Using VASP at the PBE level, we search for the biaxial strain in the (001) plane that brings the minimum direct gap of Ag2PbO2 (C2/c) to 1.644 eV within 0.010 eV. Runs are available at -1.5, 0, +1.5 and +3 % and at no intermediate values.

The first run, at 0 %, gives 1.664 eV.

This is too high, and one run does not indicate the direction, so a second run at -1.5 % follows. It gives 1.613 eV. Although the target of 1.644 eV falls between the results for -1.5 % and 0 %, neither neighbouring setting is within the tolerance. The nearest result, 1.664 eV, comes from 0 %. Interpolating linearly gives an estimate of about -0.6 %.